Calculations with MACE-MPA-0 in MACE 0.3.16 were used to find the share of Ga replaced by Al that brought the formation energy of BeGa2O4 (P2_1/m) to -2.4636 eV/atom, within 0.0400 eV/atom. Only the settings 0, 25, 50, 75 and 100 % were available for runs.

The first run, at 75 %, gave -2.8533 eV/atom.
Too low. With only one point the direction was not known, so a second run followed at 100 %, giving -3.0657 eV/atom.
The last two results, joined by a straight line, put the target near 29 %. The next run was at 25 %, the closest available, and gave -2.4414 eV/atom.
The result lay within the tolerance, so the search stopped there.